This section looks for the biaxial strain in the (100) plane that gives Lu2CoRhC2 (Pmmm) a mean nearest-neighbour distance of 2.0225 Å, allowing a tolerance of 0.0010 Å. The calculations were carried out with PBEsol in VASP. Because the available runs cover just -1.5, -0.75, 0, +0.75 and +1.5 %, the question can only be answered to the resolution of these settings.

The first run, at 0 %, gives 2.0276 Å. It is known that stretching a crystal usually moves its atoms apart. As the result up to this point was too high, this pointed towards -0.75 %, which gave 2.0227 Å. This is within the tolerance, so the search ended here.